**Which strain along [100] under uniaxial stress brings PbSe (Cmcm) to the set minimum direct gap**

The question is at which strain along [100] under uniaxial stress the minimum direct gap of PbSe (Cmcm) comes to 0.79 eV, within 0.01 eV. It is settled by rev-vdW-DF2 calculations run in Quantum ESPRESSO 7.5. Runs are possible only at -1.2, 0, +1.2 and +2.4 %.

A first calculation at 0 % yields 0.76 eV. Too low. With one point the direction is unknown, so the next run is at +1.2 %, giving 0.79 eV. Close enough to 0.79 eV, and the search stops here.